The question is at which biaxial strain in the (0001) plane the band gap of ZnGeO3 (R3c) reaches 1.77 eV, within 0.02 eV. It is answered by calculations with PBEsol in VASP 6.6.1. At settings other than -2, -1, 0, +1 and +2 %, no runs could be done.

A first run is made at 0 %. It gives 1.64 eV.

Being too low, the result calls for a change of setting whose direction is not yet known. The run at +2 % gives 1.43 eV.

By a linear estimate based on the last two runs, the target lies at about −1.2 %. The next run is therefore at −1 %, with the result 1.72 eV.

The last step went in the right direction but not far enough. The next run is at −2 %, further along, and gives 1.78 eV.

With this value the tolerance is met, and the search is complete.

Interpolating between the calculated points, exactly 1.77 eV would be reached at about −1.83 %.